## Search among films with (010) faces for a target electron affinity

An electron affinity of 3.905 eV, to within 0.020 eV, is the aim of a search among 8 films with (010) faces. Candidates are calculated one at a time with SCAN in GPAW 26.7.0. Structures relaxed previously with PBE were used for these calculations.

Earlier calculations give the following values of the band gap for the candidates.

| candidate | crystal structure | film | band gap (eV) |
|---|---|---|---|
| Ga3Sb2P(010) | Imm2 | 12.7 Å | 0.4 |
| AlGa4P5(010) | Imm2 | 9.7 Å | 1.3 |
| Al2GaAs2P(010) | Imm2 | 12.0 Å | 1.4 |
| Al3GaAs3P(010) | Cm | 6.0 Å | 0.6 |
| Ga3AsP2(010) | Imm2 | 17.8 Å | 1.2 |
| YF3(010) | Pnma | 10.4 Å | 7.9 |
| Ga3AlAs4(010) | Cm | 10.2 Å | 1.5 |
| GaIn2SbAs2(010) | Imm2 | 6.5 Å | 0.4 |

The choice is guided by earlier results for films with (010) faces, in which those with a larger band gap mostly have a smaller electron affinity.

1. For AlGa4P5(010), taken first, the electron affinity is found to be 4.469 eV.
2. As the value is too high, Ga3AlAs4(010) is calculated next, its band gap being larger at 1.5 eV. The result is 3.891 eV.

The target value of 3.905 eV is reached with this crystal, after two runs in total.